At which share of O replaced by S does the bulk modulus of CdO (rock salt) reach 98.54 GPa, within 2.00 GPa? We answer this with PBEsol calculations in the unnamed plane-wave code. We can only run the calculations at 0, 25, 50, 75 and 100 %.

We start at 100 %. The result is 84.11 GPa.

After a first run at the end of the range that came out too low, only one direction is left. 50 % gives 102.84 GPa.

The target lies between the results at 50 % and 100 %. So we try 75 %, between them. It gives 91.64 GPa.

Neighbouring settings 50 % and 75 % bracket the target of 98.54 GPa. Neither result is close enough. The nearer one is 50 %, with 102.84 GPa. A straight line between them meets the target at about 60 %.